The aim is to find the biaxial strain in the (0001) plane at which MgZnO2 (R3m) has an in-plane stress of 5.2 GPa (within 0.6 GPa), using rigid-ion Morse calculations carried out with LAMMPS. At -2.4, -1.2, +1.2 and +2.4 %, and at no other setting, runs could be performed.

Starting at -2.4 %, the calculation yields -6.0 GPa. Given that more stretching needs more tensile stress, and that the value so far is too low, the next setting is +1.2 %. It gives 2.7 GPa. A straight line through the last two runs reaches the target at about +2.2 %. The nearest available setting is +2.4 %, which gives 5.3 GPa. That is close enough to 5.2 GPa, and the search concludes after three runs.